### The formation energy of crystals that contain silicon and the selection of a candidate

Among 10 crystals that contain silicon, one was sought whose formation energy came to -1.25 eV/atom, to within 0.09 eV/atom. The candidates were calculated one by one with PW91, using SIESTA.

Previous calculations supplied the volume per atom of all candidates, which are set out in the following table.

| candidate | structure | volume per atom (Å³) |
|---|---|---|
| Ta2SiGe | Pmm2 | 16.73 |
| Si3GeO8 | Pmmm | 8.56 |
| Si3N4 | P31c | 10.80 |
| Si5GeN8 | I-4 | 10.17 |
| Co2Ni4PtIrSi8 | Cm | 12.98 |
| Si2Ge5Sn | P3m1 | 24.95 |
| Si3Ge5 | P-43m | 22.81 |
| Si2Sn2Pb | R3m | 31.29 |
| Si2GeO6 | C222 | 14.90 |
| In2Si2O7 | C2/m | 12.44 |

Among crystals that contain silicon, a larger volume per atom had mostly gone with a higher formation energy in earlier results. The choice of candidates followed this trend.

For Co2Ni4PtIrSi8, the first candidate, the formation energy was -0.53 eV/atom. As the value was above the target, Si3GeO8 was calculated next, having a smaller volume per atom, 8.56 Å³. It gave -2.30 eV/atom. By a linear estimate through the last two results, the target lay at a volume per atom of about 11.18 Å³. Of those not yet calculated, Si3N4, at 10.80 Å³, came closest. It gave -1.22 eV/atom. It was thus the crystal that had been looked for, with a result matching the target of -1.25 eV/atom.